The question was at which pressure the mean nearest-neighbour distance of MoPBr (P-6m2) reaches 2.5135 Å, to within 0.0010 Å. I've tried to answer it with LDA calculations in CP2K. Bear in mind that the only settings available for runs are 0, 1.5, 3 and 6 GPa.

Starting at 3 GPa, I obtained 2.5080 Å. So far the value had come out too low. As pressure usually brings the atoms closer together, the sensible next step was 0 GPa, and that run gave 2.5185 Å. A straight line through the last two runs reaches the target at about 1.4 GPa. The nearest available setting is 1.5 GPa, which gave 2.5130 Å. That falls within the tolerance, so no further runs were needed.